At which share of As replaced by Sb does the mean nearest-neighbour distance of Al2AsP (R3m) reach 2.46 Å, within 0.01 Å? We answer this with PET-MAD-S 1.6 calculations in UPET. The choice is limited to 0, 25, 50, 75 and 100 %, the only settings at which runs can be made.

We start at 25 % and get 2.41 Å.

The result lies below the target. A second run at 50 % shows which way to go: it gives 2.43 Å.

That step went the right way but not far enough, so we go on to 75 %. It gives 2.44 Å.

The result moved toward the target but did not reach it. Going further, to 100 %, gives 2.46 Å.

This meets the target within the tolerance, and the search ends.